Matching a set value of mean nearest-neighbour distance in a screen of crystals of three elements

The aim was to identify, among 9 crystals of three elements, a crystal whose mean nearest-neighbour distance equals 2.095 Å to within 0.050 Å. Calculations at the TPSS level were run with VASP 6.6.1 for one candidate at a time. For all candidates, the mean atomic mass was known beforehand. The values are given below.

| candidate | mean atomic mass (u) |
|---|---|
| ZrTiO4 (P-4m2) | 34 |
| TiPbSe3 (cubic perovskite) | 98 |
| ZrRuSb (half-Heusler) | 105 |
| MgAl2O4 (spinel) | 20 |
| CsHgSe (Cmcm) | 137 |
| Ni4Si3Ge (P2_1/m) | 49 |
| WMoN2 (P-3m1) | 77 |
| YInN2 (R-3m) | 58 |
| CsLiTe (P4/nmm) | 89 |

Since, for crystals of three elements, a higher mean atomic mass has mostly been accompanied by a larger mean nearest-neighbour distance in earlier results, candidates are chosen with this in view.

A first calculation for CsHgSe gave 3.145 Å. The value exceeds the target. Accordingly, Ni4Si3Ge, whose mean atomic mass is lower at 49 u, was calculated next and yielded 2.290 Å. A linear estimate from the last two results placed the target at a mean atomic mass of about 29 u. The nearest candidate left was ZrTiO4 (34 u), which gave 2.004 Å. The search was ended without a match. From the results obtained so far and the rule by which the search was guided, the mean atomic mass of the wanted crystal is expected to lie between 34 u and 49 u, but none of the untried candidates falls in that interval. The closest result was obtained for ZrTiO4, with 2.004 Å.